# Finding the share of As replaced by Bi that gives LiMgAs (half-Heusler) its target band gap

The question for LiMgAs (half-Heusler) is at which share of As replaced by Bi its band gap reaches 0.71 eV, within 0.05 eV. We are answering it with PBEsol calculations in SIESTA 5.4.2. We can carry out the calculations at 0, 25, 50, 75 and 100 %, and at no other settings.

At 50 %, the starting point, the result is 0.59 eV. That is too low, and one run doesn't tell us which way to go, so we tried 75 % next. It gives 0.54 eV. That step went the wrong way, so we crossed to the other side, at 0 %. It gives 1.52 eV. The target sits between the values at 0 % and 50 %. A run at 25 %, between those two, gives 0.73 eV. That result falls inside the tolerance, which completes the search.